Screening crystals that contain platinum for a target maximum atomic spin moment

Which of 9 crystals that contain platinum has a maximum atomic spin moment of 0.413 μB, within 0.100 μB, is determined by calculating the maximum atomic spin moment of one candidate at a time with PBEsol in Quantum ESPRESSO 7.5. The mean nearest-neighbour distance of each candidate is known from earlier calculations and is listed below.

```
candidate     structure  mean nearest-neighbour distance (Å)
MnNi2Pt            Pmm2                                 2.52
Fe2CoNi2Pt3        Pmmm                                 2.56
Mn4Pt5           I4/mmm                                 2.69
MnPt3        Cu3Au type                                 2.74
Ni2Pt         CdI2 type                                 2.48
Fe2NiPtB4            Pm                                 1.97
VNiPt            P4/mmm                                 2.38
FeCo3Ni3Pt         P4mm                                 2.48
MnPtSb            I-4m2                                 2.67
```

Earlier results for crystals that contain platinum show that those with a larger mean nearest-neighbour distance mostly have a larger maximum atomic spin moment. This guides the choice of candidates. The first candidate is Mn4Pt5, with a calculated maximum atomic spin moment of 3.594 μB. The result is too high. The next candidate therefore has a smaller mean nearest-neighbour distance: VNiPt, at 2.38 Å, which gives 0.361 μB. With this result the target of 0.413 μB is met within the tolerance, and the search among the crystals ends here.